Among 14 crystals that contain zinc, one with a Young's modulus of 85.8 GPa is wanted. Results within 4.0 GPa count as a match. The Young's modulus comes from SevenNet-0 calculations in SevenNet, done for one candidate after another.

Earlier calculations provide the mean nearest-neighbour distance of all candidates. These values are listed below.

```
candidate     structure  mean nearest-neighbour distance (Å)
Zn4Te2SeS            Pm                                2.484
Mn3ZnGe2         P6/mmm                                2.478
Zn4Cd3O7           Imm2                                2.055
CaZnO2         I4_1/amd                                2.111
TiZn3        Cu3Au type                                2.777
Zn2Hg2SeS3         P3m1                                2.450
Mg3Zn2CdO6           Pm                                2.007
HfZn2       cubic Laves                                2.751
YZnGaO4             R3m                                2.010
ZnCdHg2Te4         Pmm2                                2.778
Zn2Be2SeS3         P3m1                                2.227
Zn4Te2SeS          C2/m                                2.699
MgZnTe2          P4/mmm                                2.941
MgZnSeS            P3m1                                2.424
```

We use a trend to guide the search. For crystals that contain zinc, earlier results link a larger mean nearest-neighbour distance to a lower Young's modulus in most cases.

The first crystal to be calculated is Zn4Te2SeS (C2/m). It gives 58.0 GPa.

This result is too low. So the next candidate should have a smaller mean nearest-neighbour distance. I chose MgZnSeS, with a mean nearest-neighbour distance of 2.424 Å. It gives 56.2 GPa.

With MgZnSeS, the search moved in the wrong direction. This goes against the rule of thumb. Other things besides the mean nearest-neighbour distance must matter. The next step follows. Since the value is too low, the search moves to a smaller mean nearest-neighbour distance. The next candidate is CaZnO2, with 2.111 Å. It gives 127.3 GPa.

A linear estimate from the last two results gives a mean nearest-neighbour distance of about 2.294 Å. The closest remaining candidate is Zn2Be2SeS3, at 2.227 Å. Its result is 86.5 GPa.

The result lies within the tolerance. This crystal is the answer, found after four runs.